# Required biaxial strain in the (001) plane for a given minimum direct gap of Mg5ZnO6 (C2/m)

I need the biaxial strain in the (001) plane at which Mg5ZnO6 (C2/m) has a minimum direct gap of 4.027 eV, with a tolerance of 0.030 eV. To find it I ran PBE+D3 calculations in SIESTA at several settings. The crystal structures were relaxed beforehand with PBEsol. Runs are available only at -2.4, -1.2, 0, +1.2 and +2.4 %.

Starting point: -1.2 %, with a result of 3.931 eV. This is below the target, but one run alone does not show the trend. The second run, at 0 %, gives 3.761 eV. A linear estimate from the last two points puts the target near -1.9 %. I ran the closest setting, -2.4 %, and got 4.007 eV. That is close enough. The answer is -2.4 %, with 4.007 eV, found in three runs.